Here the goal is an in-plane stress of 2.2 GPa for Co4Si3Ge (R3), to within 0.4 GPa, by adjusting the biaxial strain in the (0001) plane. I did the calculations with PBEsol in VASP 6.6.1. The only settings I can do runs at are -1, -0.5, +0.5 and +1 %.

I started at −0.5 % and got −2.1 GPa. The result so far is too low, and more stretching needs more tensile stress. That points to +0.5 %, and the run there gave 2.0 GPa. This is close enough to 2.2 GPa, so no further runs were needed.